At which biaxial strain in the (110) plane does Sr3Ru2SnO9 (P4/mmm) reach a strain normal to the plane of -1.840 %, within 0.200 %? Runs with MACE-MPA-0 in MACE answer this. Runs are possible only at -2, -1, +1 and +2 %.

First run at +1 % gives -0.891 %. As a crystal that is stretched in a plane usually gets thinner across it, a value that is too high calls for a step toward +2 %. That run gives -1.732 %. This is within tolerance of the target, so the search ends.